### Selecting from crystals of space group R3m that contain antimony on the basis of longitudinal speed of sound

Among 10 crystals of space group R3m that contain antimony, we seek one with a longitudinal speed of sound of 3.08 km/s to within 0.06 km/s, calculating the longitudinal speed of sound with PET-OMat-S in UPET for one candidate at a time.

For each candidate, the volume per atom is already available from earlier calculations and is reported below.

```
candidate    volume per atom (Å³)
SrTiNi2Sb2                 21.588
AlHgSbSe                   30.402
GaIn2AuSb4                 33.132
Ga5Sb2As2P                 25.663
Al4InSb5                   31.409
B5Sb3As2                   16.644
Mn2NiAuSb2                 19.755
Al2B3Sb5                   22.742
Al5Sb3As2                  27.483
Al4GaSb2As3                26.088
```

Previous results for crystals of space group R3m that contain antimony reveal an inverse correlation: those with a larger volume per atom mostly exhibit a lower longitudinal speed of sound. This informs the order of evaluation. The first candidate, B5Sb3As2, gives a longitudinal speed of sound of 6.29 km/s. Since the result lies above the target, the next candidate should have a larger volume per atom. The choice is GaIn2AuSb4 (33.132 Å³), giving 3.04 km/s. This crystal therefore meets the criterion of 3.08 km/s, and the search concludes after two runs.